Target for this search: a band gap of 1.47 eV for Al2GeSe (I-42d), within 0.01 eV, set by choosing the biaxial strain in the (001) plane. The runs are done with r2SCAN in VASP 6.6.1. For now, the runs are limited to the settings -2.4, -1.6, -0.8 and 0 %.

A first run at -1.6 % comes out at 1.40 eV. The result lies below the target. To find out which way to move, a second run is made at -2.4 %, giving 1.33 eV. Next, -0.8 % is chosen as the setting nearest to -0.80 %, where a straight line through the last two runs meets the target. It gives 1.47 eV. Here the result falls within the tolerance around the target 1.47 eV, and the search ends.